The biaxial strain in the (0001) plane is varied until the volume per atom of In3SbP2 (P3m1) comes to 27.430 Å³, within 0.080 Å³. The runs use LDA in SIESTA. Only -2, -1, 0, +1 and +2 % are possible as settings for the runs.

The search starts at -2 %. The result is 27.072 Å³. The current result is too low, and stretching a crystal usually gives it more volume. The search therefore continues with -1 %, which gives 27.448 Å³. That meets the target within the tolerance, so the search finishes with two runs. Interpolated between the runs, 27.430 Å³ itself lies at about -1.05 %.